Which of 11 crystals that contain nitrogen comes to a bulk modulus of 196.62 GPa, give or take 8.00 GPa? To find out, LDA calculations in VASP are run for one candidate at a time.

Earlier calculations have already provided the formation energy of every candidate, summarised in the table that follows.

```
candidate           formation energy (eV/atom)
HfTiN2 (P4/mmm)                         -2.159
AlBSbN (R3m)                            -0.332
HfN (NiAs type)                         -2.181
Al2PN (R3m)                             -0.812
Li5InTeN2 (P4/mmm)                      -0.539
Sc3AuN (Pm-3m)                          -1.348
YSc2AlN4 (P2/m)                         -1.900
Mg2SiSnN4 (I-4)                         -1.049
Nb2Cr2CN (P4mm)                         -0.717
TaNb2CN2 (Immm)                         -1.160
ScAlN2 (C2/m)                           -1.859
```

Earlier results for crystals that contain nitrogen show that those with a higher formation energy mostly have a lower bulk modulus, and this guides the choice of candidates.

First to be calculated is HfTiN2, which comes out at 308.32 GPa. Since the result lies above the target, the next candidate should have a higher formation energy. The crystal Sc3AuN, with -1.348 eV/atom, gives 139.95 GPa. That is too low, so a crystal with a lower formation energy is chosen next: ScAlN2, whose formation energy is -1.859 eV/atom. It gives 195.41 GPa. The value is close enough to the target of 196.62 GPa, so the search ends with this crystal.